Sought is a crystal among 9 crystals that contain tungsten whose Debye temperature is 350.23 K (within 7.00 K). Candidates are calculated one after the other with PET-OMat-S, using UPET.

The candidates are listed with their known mean atomic mass.

```
candidate	mean atomic mass (u)
Hf2W3N5 (P-6m2)	98
Zr2HfWO8 (P-4m2)	56
Ir3Ru3W2 (P-6m2)	156
WMo3 (P4/mmm)	118
CoW7 (Im-3m)	168
Ti2VWO8 (C2/m)	38
Cu3W4 (Fmm2)	132
Ta5WC6 (C2/m)	97
Nb3WC2 (Cm)	81
```

Earlier results for crystals that contain tungsten show that those with a higher mean atomic mass mostly have a lower Debye temperature. This was used to guide the choice of candidates. A first calculation for WMo3 yields 415.09 K. Too high a value is found, so the search moves to a higher mean atomic mass. For Ir3Ru3W2, with 156 u, 429.47 K is obtained. Against the rule of thumb, Ir3Ru3W2 led further from the target, which shows that more than the mean atomic mass matters. The search is continued nonetheless. With the result above the target, CoW7 is calculated next, as its mean atomic mass of 168 u is higher. This yields 347.58 K. This crystal matches the target of 350.23 K within the tolerance and is taken as the result of the search.